For ScGaN2 (P4/mmm), the density should reach 5.524 g/cm³, within 0.040 g/cm³. The share of Ga replaced by In needed is found with PBE in Quantum ESPRESSO. Calculations are available only at 0, 33.3, 66.7 and 100 %.

Starting at 66.7 %, the value is 6.097 g/cm³.

Too high, but a single run gives no direction. A second run at 0 % gives 5.499 g/cm³. This meets the target of 5.524 g/cm³ within the tolerance after two runs.